### Search over biaxial strain in the (001) plane for a given strain normal to the plane of AlGa2As3 (Imm2)

The aim is to find the biaxial strain in the (001) plane at which the strain normal to the plane of AlGa2As3 (Imm2) reaches -1.199 %, within 0.200 %. This is determined from GFN1-xTB calculations in tblite. Only the following settings can be computed: -1.6, -0.8, +0.8 and +1.6 %.

The initial run is at -1.6 %. It gives 1.691 %. The value so far is too high. Since a crystal that is stretched in a plane usually gets thinner across it, the next setting is +0.8 %, which gives -0.868 %. The previous step did not go far enough, so +1.6 % is tried next, with the result -1.685 %. The results for +0.8 % and +1.6 % enclose -1.199 %, yet both fall outside the tolerance, and these two settings are neighbours. The best available result is therefore -0.868 %, from +0.8 %. On a straight line between the two, the target is reached at about +1.12 %.

The table lists the runs above in the sequence in which they were made.

```
strain (%)  normal strain (%)
-1.6                    1.691
0.8                    -0.868
1.6                    -1.685
```